A crystal with the wanted formation energy among crystals of space group P3m1 that contain selenium

Here is how I searched 9 crystals of space group P3m1 that contain selenium for a formation energy of -0.1364 eV/atom, within 0.0200 eV/atom. The runs used r2SCAN+rVV10 in the unnamed plane-wave code, one candidate at a time.

Here are the candidates with their known mean atomic masses:

| candidate | mean atomic mass (u) |
|---|---|
| In8Te2Se3S3 | 94.2 |
| Ta2Re2Te7Se | 142.2 |
| Al8Te2Se3S3 | 50.3 |
| HfSnTe2Se2 | 118.4 |
| Re2Sn2Te7Se | 131.8 |
| Mo2Te3Se | 108.9 |
| Ga8Te2Se3S3 | 71.6 |
| ScGe2SbSe5 | 78.5 |
| ZnPbSe2 | 107.6 |

The choice follows a trend seen for crystals of space group P3m1 that contain selenium: where the mean atomic mass is higher, the formation energy is mostly higher too. Ga8Te2Se3S3 came first, with a result of -0.6193 eV/atom. That falls short. A crystal with a higher mean atomic mass should help, so I ran HfSnTe2Se2, whose mean atomic mass is 118.4 u. It gave -0.7510 eV/atom. The result for HfSnTe2Se2 moved away from the target, against the rule of thumb. So mean atomic mass isn't all that counts. I carried on with the search. To bring the value up, we move to Ta2Re2Te7Se, whose mean atomic mass of 142.2 u is higher. Its result is -0.1411 eV/atom. That matches -0.1364 eV/atom within the tolerance. This is the one. It took three runs.